We looked for the share of As replaced by Si that brings the lattice parameter c of EuRh2As2 (I4/mmm) to 10.21 Å (tolerance 0.03 Å), calculating with PBEsol in VASP. The settings open to us are limited to 0, 50, 75 and 100 %.

At 0 % the result is 11.11 Å.
Starting from an extreme setting gave a value above the target. That leaves only the settings on one side, and 50 % comes next, at 10.28 Å.
That step went the right way but not far enough, so we moved on to 100 %, which gives 10.10 Å.
Linearly, the target should lie near 69 %. The closest setting available is 75 %, and it gives 10.20 Å.
That meets the tolerance, and the search finishes after four runs.